We want the minimum direct gap of ZrHf3O8 (Amm2) to come to 4.451 eV, within 0.020 eV, and ask which shear strain between [010] and [100] achieves this. The answer comes from PBE calculations in Quantum ESPRESSO. Only the settings 0, +1.8, +3.6 and +5.4 % are open to calculation, and no values in between can be tried.

Our first calculation is made at +5.4 %. It gives 4.181 eV. Starting at an end of the range gave a value that was too low. That leaves a single direction to search in, and the next choice is +3.6 %. It yields 4.325 eV.

Drawing a straight line through the last two results, we expect the target at roughly +2.0 %. We run at +1.8 %, the closest available setting, and obtain 4.443 eV. This meets the tolerance, and no further runs are needed.